This example shows how to search for the pressure that brings the minimum direct gap of SrCaTiSnO6 (Pmmm) to 3.244 eV, within 0.009 eV. Each run is a PBE calculation in VASP. These calculations start from crystal structures that had been relaxed with another method, namely PBEsol. Each calculation has to use one of the settings listed here: 0, 2.5, 5, 7.5 and 10 GPa.

Our first calculation is at 0 GPa. The result is 3.051 eV.

Our first run sat at one end of the range of settings, and the value it gave was too low. The only way forward is towards the other end, so we try 5 GPa next and obtain 3.149 eV.

A linear estimate from the last two runs points to about 9.8 GPa. The nearest setting we can use is 10 GPa, and it gives 3.238 eV.

This lies within the tolerance, so the search is finished after three runs.